Finding a crystal with a set density among crystals that contain oxygen

Our task is to find, among 10 crystals that contain oxygen, a crystal whose density is 5.2 g/cm³, within 0.2 g/cm³. Each candidate is calculated in turn with MACE-MPA-0+D3(BJ), using MACE.

Each candidate's mean atomic mass is already available. The table below collects these values.

```json
[
  {"candidate": "Ba4ZrTiSn2O12", "structure": "I4/mmm", "mean atomic mass (u)": 55.9},
  {"candidate": "SiCO4", "structure": "Imm2", "mean atomic mass (u)": 17.3},
  {"candidate": "LiNbO3", "structure": "Pna2_1", "mean atomic mass (u)": 29.6},
  {"candidate": "HfSiO4", "structure": "P6_3mc", "mean atomic mass (u)": 45.1},
  {"candidate": "BaCaHfSnO6", "structure": "I-4", "mean atomic mass (u)": 57.1},
  {"candidate": "NbPO5", "structure": "Pnma", "mean atomic mass (u)": 29.1},
  {"candidate": "Sr2ZrO4", "structure": "Pbam", "mean atomic mass (u)": 47.2},
  {"candidate": "HfGeSn2O8", "structure": "Imm2", "mean atomic mass (u)": 51.4},
  {"candidate": "MgV2O6", "structure": "Amm2", "mean atomic mass (u)": 24.7},
  {"candidate": "TiSi3O8", "structure": "Immm", "mean atomic mass (u)": 21.7}
]
```

We let earlier results for crystals that contain oxygen guide the choice. In those, a higher mean atomic mass mostly came with a higher density. First we calculate SiCO4 and find 2.3 g/cm³. The result is below the target. We therefore try HfSiO4, with a higher mean atomic mass of 45.1 u, and obtain 3.2 g/cm³. This is too low, so we turn to a crystal with a higher mean atomic mass: BaCaHfSnO6, whose mean atomic mass is 57.1 u. It gives 6.9 g/cm³. By a straight-line estimate, we want a mean atomic mass of about 51.6 u. The remaining candidate closest to this is HfGeSn2O8, at 51.4 u, and it gives 7.3 g/cm³. For HfGeSn2O8, the result went the wrong way despite the rule of thumb. Clearly the mean atomic mass does not decide everything, and the search goes on. Since we are above the target, we choose a crystal with a lower mean atomic mass. Sr2ZrO4, at 47.2 u, gives 5.2 g/cm³. That is close enough to the target of 5.2 g/cm³, so this crystal is our answer.